Here we search 12 crystals of three elements for a transverse speed of sound of 1.69 km/s, to within 0.10 km/s. Each candidate is calculated in turn with PET-OMAD-S, using UPET 0.3.1. Each candidate's volume per atom is available from earlier work, summarised here:

```
candidate  structure  volume per atom (Å³)
MgPb2S3         Immm                23.033
ZrSnO4        P2_1/c                11.367
Cd3SnTe4        Imma                27.794
TaAl2B6         R-3m                 8.740
YHO2          Pmn2_1                11.239
Hf4TiN5         C2/m                11.007
InPt2As       Pmn2_1                17.738
SrIn2H2        P-3m1                18.684
CaPbS2        P4/mmm                24.240
Ag7Au2Sn3       Amm2                18.766
Sc4SN3         Pm-3m                12.590
NaSnN         P6_3mc                17.356
```

Previous results for crystals of three elements point to a simple pattern. Where the volume per atom is larger, the transverse speed of sound is mostly lower, and the search follows that.

1. The search opens with MgPb2S3, and the result is 2.23 km/s.
2. The result is above the target. Moving to a larger volume per atom, we try CaPbS2 (24.240 Å³), which gives 2.42 km/s.
3. The value for CaPbS2 drifted away from the target despite its volume per atom. So volume per atom is not all that matters, and the search carries on. Since the result is too high, the next candidate has a larger volume per atom. This is Cd3SnTe4, at 27.794 Å³, and it gives 1.77 km/s.

That matches 1.69 km/s closely enough, so this crystal is the one.